Finding a crystal with a given minimum direct gap among crystals of space group C2/m that contain chlorine

We search 12 crystals of space group C2/m that contain chlorine for one with a minimum direct gap of 5.177 eV, within 0.200 eV, computing candidates one by one with r2SCAN+D3(BJ) in GPAW. All crystal structures used here come from an earlier relaxation with PBE+D3(BJ).

Below, every candidate appears with its known mean atomic mass.

| candidate | mean atomic mass (u) |
|---|---|
| AlCl3 | 33.3 |
| CuSbCl4 | 54.5 |
| ZnCdCl4 | 53.3 |
| InAuCl4 | 75.6 |
| InAgCl4 | 60.7 |
| GaAuCl4 | 68.1 |
| Mg2ZnCl6 | 36.3 |
| CuBiCl4 | 69.1 |
| AuBiCl4 | 91.3 |
| MgZnCl4 | 38.6 |
| CaCdCl4 | 49.0 |
| GaCuCl4 | 45.8 |

For crystals of space group C2/m that contain chlorine, earlier results mostly pair a higher mean atomic mass with a smaller minimum direct gap. Candidates are picked with this in mind.

Starting from CuSbCl4, the calculated minimum direct gap is 0.790 eV. Since the result falls short, the next pick has a lower mean atomic mass: AlCl3 at 33.3 u, yielding 5.861 eV. A linear estimate based on the last two results gives a mean atomic mass of about 36.2 u. Of the remaining crystals, Mg2ZnCl6 is closest at 36.3 u, and its result is 5.510 eV. Too high. Moving to a higher mean atomic mass, we try MgZnCl4 (38.6 u) and get 5.234 eV. This crystal is the one sought, so the search ends after four runs.